Which of these 14 crystals of space group P-6m2 that contain cadmium comes to a volume per atom of 26.58 Å³ within 1.00 Å³? Candidates are taken one at a time, with PBE calculations in VASP. The mean atomic mass of every candidate is already known and is listed below.

| candidate | mean atomic mass (u) |
|---|---|
| MgCdO | 50.9 |
| CdPb3Te2 | 164.9 |
| Na2Hf2Cd | 103.1 |
| Cd3I2 | 118.2 |
| CdHgS2 | 94.3 |
| MgCdF4 | 35.5 |
| Be2CdSe | 52.4 |
| Cd3N2 | 73.0 |
| CdCoCl4 | 52.2 |
| MgCd3Se3 | 85.5 |
| Be2CdS2 | 38.9 |
| Cd2SO | 68.2 |
| Cd2I3 | 121.1 |
| Be3CdO4 | 25.4 |

Among crystals of space group P-6m2 that contain cadmium, a higher mean atomic mass has mostly gone with a larger volume per atom in earlier results. The search uses this as a guide.

The first candidate is Be2CdS2, and its volume per atom comes out as 17.81 Å³. That is too low, so a crystal with a higher mean atomic mass is next: Cd3N2, whose mean atomic mass is 73.0 u. It gives 16.50 Å³. The rule of thumb fails for Cd3N2, whose result is further off than before. So more than mean atomic mass is at work here. Carrying on. As the result is below the target, the next candidate should have a higher mean atomic mass. Na2Hf2Cd, at 103.1 u, comes out at 26.59 Å³. Na2Hf2Cd meets the target with 26.59 Å³, after three runs in all.